# Searching point defects in crystals that contain nitrogen for a target substitution energy

The target is a substitution energy of 2.2 eV, with a tolerance of 0.3 eV. There are 11 point defects in crystals that contain nitrogen to choose from. Each substitution energy comes from a PBEsol calculation in Quantum ESPRESSO 7.5.

Each candidate has a known change in volume per atom from previous calculations. The table shows these values.

```
candidate  crystal structure                      defect  change in volume (%)
Si5GeN8                   Pm  In-doped, cell of 28 atoms                   5.0
TaW2MoN4               P-3m1  Bi-doped, cell of 32 atoms                   3.3
ZrN                rock salt   O-doped, cell of 54 atoms                   0.0
HfTiN2                P4/mmm   C-doped, cell of 32 atoms                   0.4
Hf2Ti3N5                C2/m   C-doped, cell of 30 atoms                   0.4
TaNbCN                  P3m1   B-doped, cell of 36 atoms                   0.6
NbN                  WC type   S-doped, cell of 36 atoms                   2.4
B2PN                    P3m1  Si-doped, cell of 36 atoms                  -0.1
YGaN2                  P-4m2  Ca-doped, cell of 32 atoms                  -0.1
GaIn2N3                 P3m1  Cd-doped, cell of 36 atoms                   1.3
TiN                NiAs type   O-doped, cell of 36 atoms                   0.1
```

The choice of candidate relies on earlier results for point defects in crystals that contain nitrogen. In those results, the substitution energy is mostly higher where the change in volume per atom is larger.

For In-doped Si5GeN8, the first candidate, the substitution energy is 6.3 eV. The last result is too high. A smaller change in volume per atom should help, so S-doped NbN (2.4 %) is calculated. It gives 2.1 eV. The result is within the tolerance of the target. This crystal is the answer, found after two runs.